Which biaxial strain in the (100) plane gives PbTiO3 (P4mm) a minimum direct gap of 2.08 eV, within 0.01 eV? Runs with PBEsol in GPAW 26.7.0 are used to find it. Runs are available only at -1.5, -0.75, 0, +0.75 and +1.5 %.

At 0 %, the first run gives 2.21 eV. The value is above the target. The direction is not yet known. A second run at -0.75 % gives 2.15 eV. From a straight line through the last two runs, the target lies at about -1.62 %. At -1.5 %, the nearest setting, the result is 2.08 eV. This value lies close enough to the target of 2.08 eV. The search is complete.